For WClO2 (P4/mmm), the biaxial strain in the (001) plane is varied until the volume per atom reaches 17.02 Å³, within 0.03 Å³. Each value comes from LDA in SIESTA. Only the settings -0.8, 0, +0.8 and +1.6 % are available for runs.

A first run at 0 % yields 16.78 Å³. The value so far is too low. Since stretching a crystal usually gives it more volume, the next setting is +1.6 %, which gives 17.24 Å³. From a linear estimate the target lies at about +0.83 %. Running at the nearest setting, +0.8 %, yields 17.01 Å³. This meets the target of 17.02 Å³ within tolerance, and the search ends after three runs in total.